## Finding a target substitution energy among point defects in crystals that contain germanium

The aim is to find, among 17 point defects in crystals that contain germanium, one with a substitution energy of 2.0 eV, within 0.1 eV. Candidates are calculated one by one with PBEsol in VASP 6.6.1. The change in volume per atom of each candidate is known from previous calculations:

| candidate | crystal structure | defect | change in volume (%) |
|---|---|---|---|
| ZnCu2GeS4 | I-42m | Si-doped, cell of 40 atoms | -0.7 |
| Si5Ge | C2/m | Bi-doped, cell of 36 atoms | 1.7 |
| Si4Ge2SnC3 | P3m1 | N-doped, cell of 30 atoms | 0.1 |
| YAl2Ge2 | P-3m1 | Si-doped, cell of 30 atoms | -0.3 |
| Si4GeC3 | P-43m | N-doped, cell of 32 atoms | -0.5 |
| SiGe3 | P3m1 | Sn-doped, cell of 36 atoms | 1.4 |
| Zr2SiGeO8 | I-4 | Y-doped, cell of 24 atoms | 2.8 |
| Mg2Ge | antifluorite | Sn-doped, cell of 48 atoms | 1.2 |
| YAgGe | P-62m | Si-doped, cell of 27 atoms | -0.3 |
| GeSb2Te4 | R-3m | Cd-doped, cell of 28 atoms | -0.6 |
| CoGe | P2_13 | Zn-doped, cell of 32 atoms | -0.1 |
| GeSn | wurtzite | Ga-doped, cell of 36 atoms | -1.3 |
| Ni4Pd3SiGe4 | I4mm | Zn-doped, cell of 24 atoms | 0.8 |
| Si4Ge3C | P-43m | N-doped, cell of 32 atoms | -4.7 |
| PdIrGe | P4/nmm | Co-doped, cell of 24 atoms | -1.8 |
| Si5GeN8 | R-3m | C-doped, cell of 28 atoms | 1.1 |
| Ge3N4 | I-43d | B-doped, cell of 28 atoms | -3.7 |

Among point defects in crystals that contain germanium, a larger change in volume per atom mostly goes with a higher substitution energy, according to earlier results. The search uses this.

Starting with Bi-doped Si5Ge gives a substitution energy of 1.4 eV. This is too low, so the next candidate has a larger change in volume per atom: Y-doped Zr2SiGeO8, with 2.8 %. It gives 2.1 eV. This is the crystal that was looked for, after two runs.